Our goal is an effective hole mass of 0.427 mₑ, within 0.010 mₑ, and the candidates are 11 crystals of space group P2/m. Each is calculated separately with PBEsol using VASP 6.6.1. The band gap of every candidate is already known from earlier calculations, as the following table shows.

| candidate | band gap (eV) |
|---|---|
| Ca2Mg4Se3S3 | 2.450 |
| NaLaMg4Bi4 | 0.479 |
| RbLaMg4As4 | 0.932 |
| NaLaMg4Sb4 | 0.493 |
| HfTi2SiO8 | 1.643 |
| MgGaSe2I | 0.376 |
| NaLaMg4P4 | 0.919 |
| KSc2AgS4 | 1.236 |
| BaCaMg4Bi4 | 0.414 |
| NaLaZn4P4 | 0.414 |
| NaLaMg4As4 | 0.834 |

In earlier results for crystals of space group P2/m, a larger band gap has mostly been accompanied by a larger effective hole mass. We use this trend to decide which of the candidates to examine. The first candidate is NaLaMg4As4, and its effective hole mass comes out as 0.268 mₑ. The result falls short of the target. We therefore choose RbLaMg4As4, with its larger band gap of 0.932 eV, and the calculation gives 0.279 mₑ. Since the value lies below the target, we turn to a crystal with a larger band gap, namely KSc2AgS4 with 1.236 eV, and obtain 0.430 mₑ. This is within the tolerance around the target of 0.427 mₑ, so the crystal sought has been found.